Matching a desired band gap within a set of crystals that contain tantalum

The task is to find, among 12 crystals that contain tantalum, a crystal whose band gap is 3.46 eV, allowing a deviation of 0.10 eV. We calculate the candidates one after another with AM05 in Quantum ESPRESSO. These calculations start from crystal structures that had been relaxed with PBE.

Before we begin, we collect the known values of mean atomic mass for all candidates in a table.

| candidate | mean atomic mass (u) |
|---|---|
| Ti3TaSi2Ge2 (Pmmm) | 66 |
| TaSbO5 (Pm) | 55 |
| Ta2NbCN2 (Ima2) | 82 |
| Li2TaNbO6 (R3) | 38 |
| MgTa11Si8 (P4/m) | 112 |
| TaW (Cmmm) | 182 |
| Ta2Sb (P6_3/mmc) | 161 |
| NaLiTaNbS6 (R3) | 50 |
| TaNb3N4 (Pmm2) | 64 |
| TaVO5 (C2/m) | 45 |
| Lu2TaNbO8 (C2) | 63 |
| TaSbS5 (Pm) | 66 |

Among crystals that contain tantalum, a higher mean atomic mass has mostly gone together with a smaller band gap in earlier results. This helps us decide which candidate to try next. Our starting candidate is TaVO5, whose band gap is found to be 1.67 eV. The result lies below the target. We therefore turn to Li2TaNbO6, which has a lower mean atomic mass of 38 u, and obtain 3.49 eV. Since the value lies within the tolerance, this is the crystal we set out to find. In total the search required two runs.